Out of 9 crystals of space group P-42m, we want the one with a longitudinal speed of sound of 4.384 km/s, give or take 0.100 km/s. Each candidate gets its own MACE-MPA-0 run in MACE.

First, the mean nearest-neighbour distance of each candidate. These come from earlier calculations.

```
candidate   mean nearest-neighbour distance (Å)
AlGaIn2N4                                 1.990
Sc2Ga5InN8                                2.007
Ga2FeTe4                                  2.643
AlGaIn2P4                                 2.449
AlGaB2N4                                  1.707
AlGaIn2As4                                2.545
AlGaIn2Sb4                                2.736
CaBe6CdS8                                 2.223
Zn4TeSeS2                                 2.444
```

In crystals of space group P-42m, earlier results link the two the other way round. A larger mean nearest-neighbour distance mostly means a lower longitudinal speed of sound. We let that steer the choice.

We start with AlGaB2N4. Its longitudinal speed of sound comes out at 9.747 km/s. The value is too high, so we move to a larger mean nearest-neighbour distance. We take Ga2FeTe4 (2.643 Å) and get 3.283 km/s. The straight line through the last two results hits the target near 2.484 Å in mean nearest-neighbour distance. Of the crystals left, AlGaIn2P4 is nearest, with 2.449 Å. It comes out at 5.773 km/s. From the last two points, a straight line gives a mean nearest-neighbour distance of roughly 2.557 Å. AlGaIn2As4 is closest among the rest, at 2.545 Å. We get 4.363 km/s. This crystal fits. The search ends here.